### Identification of a crystal with a specified minimum direct gap among crystals that contain arsenic

The objective was a minimum direct gap of 0.49 eV, within 0.05 eV, from one of 15 crystals that contain arsenic. Candidates were calculated one after another in Elk 10.4.9 with LDA. The structures were not relaxed in these runs. They had been relaxed earlier with PBEsol. Known values of the mean atomic mass for the candidates are tabulated below.

| candidate | structure | mean atomic mass (u) |
|---|---|---|
| KSnAs | P6_3mc | 77.58 |
| Al2GaAs3 | P3m1 | 58.08 |
| Ca3AsCl3 | Pm-3m | 43.07 |
| KMg4As2P | P4/mmm | 39.64 |
| Ga2AsP | P3m1 | 61.34 |
| RbSnAs | P6_3mc | 93.03 |
| AlInAs2 | R3m | 72.91 |
| Sr4As2O | I4/mmm | 73.76 |
| AlInAsP | P3m1 | 61.92 |
| RbMg4As2P | P4/mmm | 45.44 |
| Al3As2P | I-4m2 | 43.63 |
| AlAs | zinc blende | 50.95 |
| BAs | zinc blende | 42.87 |
| GaAlAs2 | R3m | 61.64 |
| Ga2AsP | P-4m2 | 61.34 |

Previous results for crystals that contain arsenic had shown that a higher mean atomic mass was mostly accompanied by a smaller minimum direct gap, and the next pick was based on this.

A first calculation for AlInAsP returned 0.66 eV. With the result too high, the search moved to a higher mean atomic mass: Sr4As2O (73.76 u), which gave 1.12 eV. The rule of thumb failed for Sr4As2O, whose result moved further from the target. The mean atomic mass was clearly not the only influence, and the search proceeded. To bring the value down, a higher mean atomic mass was needed. RbSnAs, at 93.03 u, was calculated and returned 0.50 eV. The requirement was met, and no further crystals were examined.